# Crystals that contain silicon screened for a target density

One candidate at a time, PET-MAD-S 1.6 calculations in UPET 0.3.1 are used to find which of 13 crystals that contain silicon reaches a density of 2.7 g/cm³, to within 0.2 g/cm³. Known mean atomic masses of the candidates:

| candidate | structure | mean atomic mass (u) |
|---|---|---|
| ZrHf3Si4C8 | Cm | 52.20 |
| Ti3MoSi4 | Pm | 43.99 |
| Si3GeSn2N8 | Pm | 36.17 |
| SiO2 | C2 | 20.03 |
| Hf5Si3 | P6_3/mcm | 122.09 |
| Si5Sn | C2/m | 43.19 |
| Si10GeC | Cm | 30.46 |
| ZrVSi2 | Immm | 49.58 |
| Ti3TaSi2Ge2 | Pmmm | 65.75 |
| Ta3SiGe4 | P-43m | 107.68 |
| NiRuSi4 | P4/mmm | 45.35 |
| Ba4Mg2In2SiGe3 | Fmm2 | 89.46 |
| Nb2Si3C5 | R3m | 33.01 |

Among crystals that contain silicon, earlier results indicate that a higher mean atomic mass mostly goes with a higher density. The choice of candidates was guided by this.

For Ta3SiGe4, taken first, the density is found to be 7.4 g/cm³.

This is too high, so a crystal with a lower mean atomic mass is taken next: NiRuSi4, with 45.35 u. It gives 5.4 g/cm³.

Above target, hence a candidate with a lower mean atomic mass: SiO2 (mean atomic mass 20.03 u) gives 2.0 g/cm³.

From a straight line through the latest two points, a mean atomic mass of about 25.24 u is expected. Si10GeC (30.46 u) is calculated next: 2.7 g/cm³.

With this result the search ends, since this crystal is the one being looked for.